**Search for the pressure that gives YGaIn2N4 (Pm) a target density**

At which pressure does the density of YGaIn2N4 (Pm) come to 6.26 g/cm³, within 0.01 g/cm³? Calculations with PBEsol, run in Quantum ESPRESSO 7.5, are used to answer this. Runs can be performed at the following settings only: 0, 1.5, 3 and 6 GPa.

The first run is made at 0 GPa. Result: 6.19 g/cm³.

So far the result is too low. It is known that pressure raises the density. The next setting was therefore 1.5 GPa, which gave 6.26 g/cm³. This is close enough to the target. The search was completed in two runs.